Films with (100) faces screened by ionisation energy

This search looked for a crystal among 11 films with (100) faces whose ionisation energy came to 6.7 eV within 0.1 eV, calculating each candidate in turn with PBEsol in Quantum ESPRESSO 7.5.

Before the search, the mean nearest-neighbour distance of each candidate was known from earlier calculations. The values were these.

```
candidate	crystal structure	film	mean nearest-neighbour distance (Å)
YScInN3(100)	C2/m	9.8 Å	2.1489
AlInAs2(100)	Pmn2_1	4.2 Å	2.4573
Sc2GeTe4(100)	I-4m2	5.8 Å	2.7570
LiSiNO(100)	Pca2_1	7.8 Å	1.6889
ScNbO4(100)	Pmn2_1	5.1 Å	1.9119
AgIO4(100)	I-42m	7.8 Å	1.8946
Cd5Te4Se(100)	I-4m2	4.5 Å	2.6965
In5Sb2As3(100)	I-4m2	8.9 Å	2.6801
WO3(100)	P4/ncc	13.2 Å	1.7929
Ga2InAs2P(100)	I-4m2	4.0 Å	2.3880
Al2GaAsP2(100)	Imm2	11.7 Å	2.3594
```

Since earlier results for films with (100) faces had mostly paired a larger mean nearest-neighbour distance with a lower ionisation energy, this relation was used to pick the next candidate. The first candidate, Sc2GeTe4(100), gave an ionisation energy of 4.9 eV. A result that low called for a smaller mean nearest-neighbour distance. The next candidate, Al2GaAsP2(100), with a mean nearest-neighbour distance of 2.3594 Å, gave 5.5 eV. The result fell short of the target, and ScNbO4(100), whose mean nearest-neighbour distance was 1.9119 Å, was chosen for its smaller mean nearest-neighbour distance. It gave 6.7 eV. This crystal met the tolerance, and the search stopped after three runs.